For Pb6Te5Se (P-3m1), the task is to tune the strain along [11-20] under uniaxial stress until the uniaxial stress is 0.806 GPa to within 0.080 GPa. The calculations were done with SevenNet-l3i5 in SevenNet. The calculations can only be done at -2, -1, +1 and +2 %. Any answer has to come from that set.

I started at -2 % and got -0.812 GPa.

The value so far is too low. Since more stretching needs more tensile stress, the next setting to try is +1 %, which gave 0.402 GPa.

Drawing a straight line through the last two results puts the target at roughly +2.0 %. The closest available setting, +2 %, gives 0.798 GPa.

Good enough, as it's inside the tolerance, and the search ends there.